For AlSb (wurtzite), the question is which share of Al replaced by Ga brings the density to 5.0 g/cm³, within 0.1 g/cm³. Runs with PBE in Quantum ESPRESSO 7.5 settle it. Only a discrete set of settings can be examined here, namely 0, 25, 50, 75 and 100 %.

We begin at 25 % and obtain 4.4 g/cm³. Too low, then. To learn which way the value moves, a second run is made at 50 %, yielding 4.7 g/cm³. Drawing a straight line through the last two results, we expect the target at about 75 %. The closest setting we can use is 75 %. It gives 5.0 g/cm³. This is close enough to the target, and no further run is needed.